### Finding a crystal with a given density among crystals of space group Pmm2 that contain oxygen

The task is to find which of 8 crystals of space group Pmm2 that contain oxygen has a density of 4.0 g/cm³, give or take 0.2 g/cm³. Each candidate is calculated in turn with PBE, using VASP 6.6.1. To guide the choice, the table below gives the mean atomic mass of each candidate, which is known in advance.

```
candidate,mean atomic mass (u)
Al2O3,20
Sr2AlO,55
Si8O15,20
HfSn3O8,55
ZrSn3O8,48
W2O3F3,59
MgO,20
Ir8O15,77
```

Among crystals of space group Pmm2 that contain oxygen, a higher mean atomic mass has mostly gone together with a higher density in earlier results, and the search makes use of this.

The calculation for ZrSn3O8, the first candidate, gives 6.7 g/cm³.

To bring the value down toward the target, we take Si8O15, with a lower mean atomic mass of 20 u. Its result is 4.0 g/cm³.

This result is within the tolerance, and so this crystal is the answer to the search.